Here the task is to tune the biaxial strain in the (001) plane until the minimum direct gap of Al4As3P (Pmm2) is 1.098 eV, within 0.020 eV. The runs are done with LDA (VWN) in FLEUR MaX-R8.1. The structures used here come from an earlier relaxation with PBEsol. You can only run the calculation at the following settings: 0, +1, +2 and +3 %.

The first run, at 0 %, gives 1.319 eV.

With +2 %, the next run gives 1.150 eV. This is the only direction left, because the first run used the last setting at one end of the range and its value was too high.

Fitting a straight line through the last two runs gives about +2.6 % for the target. The next run is therefore at +3 %, the nearest available setting, and gives 1.052 eV.

None of the available settings works. The results for the neighbouring settings +2 % and +3 % lie on either side of 1.098 eV, each outside the tolerance. The best we can offer is +3 %, at 1.052 eV. A straight line between the two results gives about +2.5 % for the target.